The question is which of 12 crystals that contain hydrogen has a minimum direct gap of 4.0 eV, within 0.2 eV. The minimum direct gap is calculated with HSE06 in VASP, one candidate at a time. The geometries come from a prior relaxation with PBE.

For every candidate, the mean atomic mass is known in advance:

```
candidate	mean atomic mass (u)
Li2HIO (Pnma)	31.6
NaCuH2Se2 (Pccm)	41.1
LuHS (P4/nmm)	69.3
SrMg2FeH8 (P-3m1)	16.7
LaHS (P4/nmm)	57.3
Cu2H2SO (Pm)	29.5
LiH2ClO (Cmcm)	12.1
Li2PdH4 (I4/mmm)	17.8
BaGaSnH (P3m1)	81.7
CaGaGeH (P3m1)	45.9
K2HCl (R-3m)	28.7
RbBH4 (F-43m)	16.7
```

The choice of candidates rests on earlier results for crystals that contain hydrogen: those with a higher mean atomic mass mostly have a smaller minimum direct gap. CaGaGeH comes first. The calculation gives 1.5 eV. Since the value is too low, the next choice is Li2PdH4, whose mean atomic mass is lower at 17.8 u. The result is 3.3 eV. Below the target. LiH2ClO has a lower mean atomic mass, 12.1 u, and gives 6.8 eV. The value is too high, so a higher mean atomic mass is needed. SrMg2FeH8, at 16.7 u, gives 3.9 eV. This is the crystal I was looking for, so the search ends here.